We look for the pressure that brings the volume per atom of LaLuMgO4 (Aem2) to 12.38 Å³, allowing a deviation of 0.03 Å³. The runs are SevenNet-l3i5+D3(BJ) calculations carried out in SevenNet. Here the available settings are 0, 2, 4 and 6 GPa, and results exist for no others.

A first calculation at 0 GPa yields 12.79 Å³.

As the value we have is too high, we use the fact that pressure lowers the volume per atom to decide where to go next. This points to 4 GPa, for which the calculation gives 12.40 Å³. This is within the tolerance, so the search ends here after two runs.